The aim is to find the share of P replaced by N at which the density of AlGa2InP4 (P-42m) comes to 4.095 g/cm³, within 0.080 g/cm³. Calculations with r2SCAN in VASP are used for this. The runs are restricted to the settings 0, 25, 50 and 75 %. Intermediate values cannot be computed.

The first run, at 25 %, gives 4.279 g/cm³. Too high. With one run only, the direction is unclear, and a second run at 0 % is made. It yields 3.899 g/cm³. Neither 0 % nor 25 % gives a result within the tolerance, although the target of 4.095 g/cm³ lies between them and no setting exists between the two. Of these, 25 % is closer, with 4.279 g/cm³. By a straight line between the two results, the target would be reached at about 13 %.